Among 8 crystals that contain aluminium, the one with a Debye temperature of 340.70 K, within 30.00 K, was sought by calculating one candidate after another with PET-OMat-S in UPET 0.3.1. Known from earlier work, the mean nearest-neighbour distance of each candidate appears in the table below.

| candidate | structure | mean nearest-neighbour distance (Å) |
|---|---|---|
| Y3AlIn2N6 | P31m | 2.0905 |
| AlB2PN2 | P3m1 | 1.6565 |
| AlB4P4N | R3m | 1.8880 |
| VAlC2 | R-3m | 2.0932 |
| AlRhRu | I4mm | 2.5776 |
| Mn2AlBi | Pmn2_1 | 2.6111 |
| Sc2AlN3 | P-3m1 | 2.1730 |
| Al3In5Te8 | C2 | 2.8190 |

Earlier results for crystals that contain aluminium show that those with a larger mean nearest-neighbour distance mostly have a lower Debye temperature, and this guided the choice of candidates. The search begins with VAlC2, which gives a Debye temperature of 922.39 K. Being too high, the result leads to Mn2AlBi, a candidate with a larger mean nearest-neighbour distance of 2.6111 Å. Its calculation gives 220.60 K. Drawing a straight line through the last two points gives a mean nearest-neighbour distance of roughly 2.5225 Å for the target, and the nearest remaining candidate, AlRhRu (2.5776 Å), yields 409.75 K. Taken together, the results so far and the rule guiding the search place the sought crystal at a mean nearest-neighbour distance between 2.5776 Å and 2.6111 Å. None of the untried candidates falls in that interval, so the search ends here without a match. The nearest result was that of AlRhRu, at 409.75 K.